The objective was a minimum direct gap of 2.54 eV (tolerance 0.01 eV) for Ba2TiSnO6 (Pmm2), adjusted through the biaxial strain in the (010) plane. Runs were done in GPAW with PBEsol. The available runs covered -0.5, 0, +0.5 and +1 %, and nothing in between or beyond.

The first run, at 0 %, gave 2.58 eV. The result exceeded the target, and a single run did not show which way to go. A second run at +1 % gave 2.51 eV. By linear estimate from the two latest runs, the target lay near +0.57 %. The next run used +0.5 % and gave 2.54 eV. The result met the target of 2.54 eV within the tolerance, so no further runs were made.

The runs described above are listed below in the order in which they were carried out.

```
strain (%)  minimum direct gap (eV)
0                              2.58
1                              2.51
0.5                            2.54
```